We look for the strain along [0001] under uniaxial stress that brings the Fermi velocity of AuSn (NiAs type) to 11.512 ×10⁵ m/s, allowing a deviation of 0.009 ×10⁵ m/s. The runs are MS2 calculations carried out in GPAW 26.7.0. Here the available settings are -1, -0.5, 0, +0.5 and +1 %, and results exist for no others.

The first run, at 0 %, gives 11.622 ×10⁵ m/s.

The value is above the target, but one run alone does not show the direction, so we try -1 % next and obtain 11.697 ×10⁵ m/s.

The linear estimate from the last two runs is about +1.47 %, so the next run is at the nearest available setting, +1 %. It gives 11.510 ×10⁵ m/s.

With this result inside the tolerance, the search is finished.